At which thickness of a film with (11-20) faces does the density of states near the Fermi level of TiW2 (CdI2 type) come to 1.062 states/eV per atom, within 0.006 states/eV per atom? This is answered with calculations using PBEsol in VASP. The choice is limited to 4.4, 6.7, 8.9 and 11.1 Å, because runs were possible only at these settings.

At 11.1 Å, the first calculation gives 1.049 states/eV per atom. With the first run at the limit of the range and its value too low, only the settings on the far side were left to try. 6.7 Å came next and gave 1.145 states/eV per atom. The target lies between the results at 6.7 Å and 11.1 Å, so the next run is at 8.9 Å, between them. It gives 1.065 states/eV per atom. This is within the tolerance, so the search ended after three runs.